Screening of crystals of three elements for a chosen bulk modulus

This search looks through 10 crystals of three elements for a bulk modulus of 129.41 GPa, within 6.00 GPa. I ran PET-OMat-S calculations in UPET for one candidate after another. The table below gives the volume per atom of each candidate, taken from earlier calculations.

\begin{tabular}{lrr}
\hline
candidate & structure & volume per atom (Å³) \\
\hline
MnFe2Co & P-6m2 & 10.25 \\
VNiAg & Imm2 & 13.78 \\
Ti3Cu2Mo & P-3m1 & 14.88 \\
NiMoSi & half-Heusler & 14.53 \\
Ga2CoTe4 & P-42m & 30.71 \\
GaIn3N4 & Amm2 & 14.97 \\
SrSbH & R3m & 26.78 \\
Al2GaP3 & P3m1 & 20.88 \\
Hg3SeS2 & I-4m2 & 28.22 \\
IrWO5 & Amm2 & 13.62 \\
\hline
\end{tabular}

Earlier results for crystals of three elements show that those with a larger volume per atom mostly have a lower bulk modulus. I use this to guide the choice.

I started with SrSbH and obtained 27.27 GPa.

Since the value falls short of the target, I took GaIn3N4, whose volume per atom is smaller at 14.97 Å³. The result was 126.41 GPa.

This crystal is the one I was looking for.